### Finding the biaxial strain in the (001) plane that gives InP (zinc blende) a chosen band gap

This section records a search for the biaxial strain in the (001) plane at which the band gap of InP (zinc blende) equals 0.63 eV to within 0.01 eV. All runs used RPBE in Quantum ESPRESSO. All calculations start from structures that I relaxed earlier with PBEsol. Calculations are possible at -1.2, 0, +1.2 and +2.4 % only, and at no other setting.

My first run was at 0 %, and the result is 0.77 eV.
That is too high, and one run does not show which way to go, so I made a second run at +1.2 %. It gives 0.63 eV.
I accepted this value, since it lies within the tolerance, and made no further runs.